This search finds the biaxial strain in the (0001) plane for which the electronic permittivity of GaN (wurtzite) equals 5.808 within 0.006. Calculations: PBEsol, VASP. We can only run the calculations at -0.5, 0, +0.5 and +1 %.

We start at 0 %. The result is 5.846. The result is above the target. A single run cannot tell the direction, so the next one is at −0.5 %. It gives 5.811. The result meets the tolerance. We stop here.